This search looks for the biaxial strain in the (001) plane that gives PbTiO3 (I4/m) a minimum direct gap of 2.231 eV, within 0.007 eV. Each run is a calculation with PBEsol in VASP. The calculations could be run only at 0, +0.75, +1.5 and +2.25 %.

We start at 0 %. The result is 2.176 eV. Starting at one end of the range gave a value below the target. The search can now only go in one direction. It continues with +0.75 %. The result there is 2.210 eV. A straight line through the last two runs reaches the target at about +1.21 %. The nearest available setting is +1.5 %, which gives 2.245 eV. No setting hits the target. The results for +0.75 % and +1.5 %, two neighbouring settings, bracket 2.231 eV. Both miss by more than the tolerance. The nearest is +1.5 %, which gives 2.245 eV. Drawing a straight line between the two results puts the target at roughly +1.20 %.